Here the task is to find which biaxial strain in the (001) plane gives MoSiC (I4mm) a density of 5.79 g/cm³, within 0.02 g/cm³, and r2SCAN calculations in the unnamed plane-wave code do the work. What we have to work with is a fixed set of settings, namely 0, +1, +2 and +3 %.

The first run is at 0 %, and it comes out at 6.02 g/cm³. What we have so far is too high. Physics helps here: stretching a crystal usually lowers its density. Following that, the next setting is +2 %, and it gives 5.79 g/cm³. That is within the tolerance of the target, so the search stops here.